At which volume per atom does the pressure of GaAs (zinc blende) reach 1.6 GPa, within 0.2 GPa? Calculations with r2SCAN+D4 in the unnamed code answer this. Runs can only be done at 21.564, 22.014, 22.463, 22.591 and 22.912 Å³.

Starting at 21.564 Å³, the calculation gives 3.4 GPa.
So far the result is too high. It is known that a smaller volume means a higher pressure. This points to 22.463 Å³ as the next setting, which gives 0.0 GPa.
Drawing a straight line through the last two results puts the target near 22.04 Å³. The next run is at 22.014 Å³, the nearest setting available, and gives 1.6 GPa.
This is within the tolerance. The search is complete.